**Which of the crystals of space group P1 has the wanted band gap**

We look for a band gap of 1.18 eV, within 0.10 eV, among 11 crystals of space group P1. The candidates are calculated one after the other with PBE, run in GPAW 26.7.0. The crystal structures were relaxed beforehand with r2SCAN, a different method from the one used for these values.

Each candidate comes with a known mean atomic mass, as listed here.

```
candidate    mean atomic mass (u)
Zr4Se5S3                     71.3
AlIn3P2O10                   37.1
YZn2InSi2N6                  39.6
ScInSiGeO7                   33.9
Ba4Se3S5                     78.9
La9Pd4Pt2                   137.7
LuScSiGeO7                   39.3
Be4Se3S5                     36.1
Zr3HfO8                      48.3
ZnCd4HgSe5S                  95.2
Mg4Se3S5                     41.2
```

A trend from earlier results guides the choice. Among crystals of space group P1, those whose mean atomic mass is higher mostly have a band gap that is smaller.

1. The search opens with YZn2InSi2N6, whose band gap turns out to be 1.89 eV.
2. Too high. To bring the value down, we move to a higher mean atomic mass. The next candidate is Zr3HfO8 with 48.3 u, and it gives 3.71 eV.
3. For Zr3HfO8 the value went the wrong way, although the rule of thumb said otherwise. The mean atomic mass alone does not decide the outcome, and we continue. We are above the target, so the next crystal should have a higher mean atomic mass. ZnCd4HgSe5S fits, with 95.2 u, and gives 0.47 eV.
4. A straight line through the last two results puts the target at a mean atomic mass of about 84.9 u. Of the crystals left, Ba4Se3S5 comes nearest, with 78.9 u. It gives 1.18 eV.

The result lies within the tolerance, so we have found the crystal we wanted after four runs.